The aim is to find the biaxial strain in the (11-20) plane at which the volume per atom of Ge3Sn (R3m) reaches 26.448 Å³, within 0.040 Å³. This is determined from GFN1-xTB calculations in tblite 0.8.0. No runs can be made at settings other than -1, 0, +1 and +2 %.

The search begins at 0 %, which gives 26.190 Å³. The next run uses +2 % and gives 26.774 Å³. It was chosen because the value so far is too low and stretching a crystal usually gives it more volume. The linear estimate from the last two runs is about +0.9 %. The closest setting that can be run is +1 %, and it gives 26.474 Å³. This meets the target within the tolerance. The search ends after three runs.